The aim is the biaxial strain in the (111) plane that brings the mean nearest-neighbour distance of Cr3PtN (Pm-3m) to 2.092 Å within 0.001 Å. The calculations use PBE in GPAW. Calculations are available only at 0, +1.2, +2.4 and +3.6 %.

We begin at 0 %, which gives 2.078 Å. It is known that stretching a crystal usually moves its atoms apart. As the result was too low, the search moved to +2.4 % and obtained 2.092 Å. With this, the search for 2.092 Å is complete after two runs.